### Density of IrSn2 (fluorite) as a function of pressure

Using SIESTA with PW91, we search for the pressure that brings the density of IrSn2 (fluorite) to 10.76 g/cm³ within 0.01 g/cm³. Calculations are available only at 0, 1, 2 and 3 GPa.

At 0 GPa, the result is 10.58 g/cm³. With the value too low, the next step follows from physics: pressure raises the density. Hence 1 GPa, giving 10.67 g/cm³. Linear estimation puts the target at about 2.0 GPa. The nearest setting available is 2 GPa, giving 10.76 g/cm³. The result lies within tolerance, so the search stops after three runs.